Which of 11 crystals that contain lead has a bulk modulus of 20.7 GPa, within 4.0 GPa? To find out, we calculate the bulk modulus of one candidate after another with MACE-MPA-0 in MACE 0.3.16.

Previous calculations have established the mean nearest-neighbour distance of each candidate. These values are collected here.

```
candidate           mean nearest-neighbour distance (Å)
Ba2PbAs2 (Cmc2_1)                                  3.06
Ba2CaPbO (P4/mmm)                                  2.86
CdSi2PbO7 (C2)                                     1.75
GeSnPb5C5 (Cm)                                     2.30
Ba3LaPb2 (Immm)                                    3.55
Pb5Se3S2 (C2/m)                                    3.04
YPbPTe (P4/mmm)                                    3.07
BaSn2PbO6 (Amm2)                                   2.19
RhPb (P6/mmm)                                      2.81
Sr2ZrPbO6 (P4/m)                                   2.23
RbPb2AsBr2 (P-6m2)                                 3.24
```

Since earlier results for crystals that contain lead show that a larger mean nearest-neighbour distance mostly goes with a lower bulk modulus, the mean nearest-neighbour distance serves as a guide in this search.

1. The first candidate is Sr2ZrPbO6, and its bulk modulus comes out as 125.5 GPa.
2. Since the value is too high, the next candidate is Ba3LaPb2, with a larger mean nearest-neighbour distance of 3.55 Å. Its result is 22.0 GPa.

It matches the target of 20.7 GPa within the tolerance, and the search stops after two runs.